Selecting from crystals of space group Cmmm on the basis of volume per atom

One at a time, 13 crystals of space group Cmmm are calculated with PBE in the unnamed plane-wave code until one shows a volume per atom of 18.1 Å³, within 0.3 Å³.

For every candidate the mean atomic mass is already known, as listed below.

\begin{tabular}{lr}
\hline
candidate & mean atomic mass (u) \\
\hline
TiVO4 & 27.1 \\
Li2AgF4 & 28.2 \\
ZrTi3O8 & 30.2 \\
TaNb & 136.9 \\
ZnPt3O6 & 74.7 \\
Al2GaPtRu2 & 86.8 \\
Zr2HfSiO8 & 43.1 \\
CrMoO6 & 30.5 \\
ZrMo3N4 & 54.4 \\
Ba3Ru2SnO9 & 58.5 \\
CsRbFe4As4 & 74.1 \\
Cr2SO9 & 23.3 \\
Si3GeO8 & 23.7 \\
\hline
\end{tabular}

Among crystals of space group Cmmm, a higher mean atomic mass has mostly gone with a larger volume per atom in earlier results, and this guides the search. The first candidate is Si3GeO8, and its volume per atom comes out as 8.4 Å³. Next, because the value is too low, comes TaNb, whose mean atomic mass of 136.9 u is higher. Its result is 18.2 Å³. The crystal thus meets the target within the tolerance, and the search ended.